# Pb8Te7Se (C2/m): strain along [010] under uniaxial stress required for a specified uniaxial stress

Calculations with PET-MAD-S 1.6 in UPET 0.3.1 are used to find the strain along [010] under uniaxial stress at which Pb8Te7Se (C2/m) has a uniaxial stress of -0.3 GPa, within 0.1 GPa. Calculations can be performed at -1.6, -0.8, +0.8 and +1.6 % only.

Starting at -1.6 %, the run returns -0.6 GPa. The result is too low, and because more stretching needs more tensile stress, the search moves to -0.8 %. This run gives -0.3 GPa. The target of -0.3 GPa is met within the tolerance after two runs.